## Finding a chosen volume per atom among crystals that contain tin

Using CP2K with LDA, the volume per atom is calculated for one of 11 crystals that contain tin after another, until one comes within 0.600 Å³ of 24.704 Å³.

The table below gives the known mean atomic mass for each candidate.

```
candidate     structure  mean atomic mass (u)
SnPb2C            P-4m2                   136
GeSnSb4Te4S4         Cm                    94
Mg4SiSnO8         F-43m                    27
VSnS4              P2/m                    50
SnAs2P2I2           R3m                    83
SiGeSn6O16         Pmmm                    45
Ge7SnC4              Cm                    56
Ge2Sn              P3m1                    88
Si3SnC4            P3m1                    31
VSnBC               R3m                    48
Si4Ge3Sn4C5        P3m1                    54
```

The choice here is guided by earlier results for crystals that contain tin, where a higher mean atomic mass has mostly come with a larger volume per atom.

The first candidate is SiGeSn6O16, and its volume per atom comes out as 10.859 Å³.

That is below the target. Next comes GeSnSb4Te4S4, with a higher mean atomic mass of 94 u, and it gives 26.867 Å³.

A linear estimate from the last two results points to a mean atomic mass of about 87 u. Ge2Sn, at 88 u, is the nearest of those left, and its result is 25.473 Å³.

Since the result is above the target, a crystal with a lower mean atomic mass comes next. SnAs2P2I2, at 83 u, gives 24.305 Å³.

That is close enough to 24.704 Å³, which makes this the crystal the search was after.